**Finding the share of S replaced by Te at which MgAg2GeS4 (Ama2) reaches a target mean nearest-neighbour distance**

For MgAg2GeS4 (Ama2), I determine with PBEsol calculations in VASP 6.6.1 the share of S replaced by Te at which the mean nearest-neighbour distance comes to 2.6559 Å within 0.0200 Å. Only the settings 0, 25, 62.5, 87.5 and 100 % could be computed, so the answer has to be chosen from among them.

My first run, at 87.5 %, gives 2.5748 Å. This is too low, and a single run does not show which direction to take, so I run a second calculation at 62.5 %. It gives 2.4534 Å.

Since the last step went the wrong way, I run at 100 % on the other side and find 2.6660 Å. This matches the target of 2.6559 Å within the tolerance, so I stopped the search after three runs.

The runs are summarized below in the order in which they were made.

```
share replaced (%)  mean nearest-neighbour distance (Å)
87.5                                             2.5748
62.5                                             2.4534
100                                              2.6660
```